The target is a lattice parameter b of 4.61 Å for Y2Sc3In3N8 (Pmm2), with a tolerance of 0.01 Å. We vary the share of In replaced by Al and compute each setting with PET-OMat-S in UPET. We restrict the calculations to the settings 0, 33.3, 66.7 and 100 %, since the setup admits no others.

At 33.3 %, the first calculation yields 4.68 Å.

This is too high, and one run does not show which way to go, so we make a second run at 100 %. It gives 4.61 Å.

This is close enough to the target of 4.61 Å, and the protocol ends after two runs.